This section determines the share of Zn replaced by Mg at which ZnSe (wurtzite) has a lattice parameter a of 4.03 Å, within 0.01 Å, using PBEsol in VASP 6.6.1. Runs are restricted to 0, 25, 50, 75 and 100 %, and no intermediate settings can be computed.

The first run, at 75 %, gives 4.15 Å. This is above the target, and one run does not show which way to go, so a second run is made at 25 %. It gives 4.03 Å. This lies within the tolerance, and the search ends here.